Finding the pressure that gives SiC (zinc blende) a set elastic constant C44

The pressure is sought at which the elastic constant C44 of SiC (zinc blende) comes to 250.96 GPa (tolerance 0.70 GPa). Method: PBEsol in Quantum ESPRESSO. Only the settings 0, 2, 4 and 8 GPa are available for runs.

A first run at 2 GPa yields 247.28 GPa. Too low, so a probe at 8 GPa follows and gives 256.87 GPa.

A linear estimate puts the target at about 4.3 GPa, so 4 GPa is next and gives 250.63 GPa. The result is close enough to 250.96 GPa, so the search is complete after three runs.